**Matching a wanted volume per atom among crystals of space group C2/m that contain chlorine**

I had 10 crystals of space group C2/m that contain chlorine and wanted one with a volume per atom of 30.11 Å³, give or take 0.40 Å³. Using PET-OMat-S+D3(BJ) in UPET 0.3.1, I calculated the volume per atom for one candidate after another.

The mean atomic mass is already known for all candidates, as listed here:

```
candidate	mean atomic mass (u)
CuSbCl4	54.52
CuAsCl4	46.71
AlCl3	33.33
Bi4AsTe4Cl	145.67
CuBiCl4	69.05
ZrHfN2Cl2	61.44
Mg2ZnCl6	36.30
CuCl2	44.82
CdHgCl4	75.80
CaCdCl4	49.05
```

Among crystals of space group C2/m that contain chlorine, earlier results suggest that a higher mean atomic mass mostly goes with a larger volume per atom. That gave me a way to choose. The first candidate is AlCl3, and its volume per atom comes out as 22.27 Å³. Falling short of the target, I turned to a crystal with a higher mean atomic mass, CuBiCl4 at 69.05 u. It gives 25.20 Å³. That is too low, so next comes a crystal with a higher mean atomic mass: CdHgCl4, with 75.80 u. It gives 25.70 Å³. Fitting a straight line to the last two results suggests a mean atomic mass of about 135.34 u. The nearest remaining candidate, Bi4AsTe4Cl with 145.67 u, gives 31.40 Å³. The window I ended up with runs from 75.80 u to 145.67 u. That is where the mean atomic mass of the crystal I wanted ought to fall, given the rule I followed and the numbers from four runs. But none of the candidates I had yet to try has a mean atomic mass inside it. The closest was Bi4AsTe4Cl, at 31.40 Å³.